Calculations with PET-MAD-S 1.6 in UPET are used to identify the biaxial strain in the (001) plane that brings the volume per atom of Ta4Nb4SiCN4 (C222) to 12.907 Å³, within 0.030 Å³. Results can be obtained at -4.5, -3, -1.5 and 0 %, and at no other settings.

At 0 %, the first run produces a value of 13.083 Å³. The result so far is too high. The relation that stretching a crystal usually gives it more volume determines the side on which the search continues, and the calculation at -3 % yields 12.681 Å³. Drawing a straight line through the two most recent runs gives an estimate of about -1.3 %. Of the available settings, -1.5 % lies nearest, and the run there gives 12.887 Å³. The value falls within the accepted tolerance, which brings the search to an end after three runs.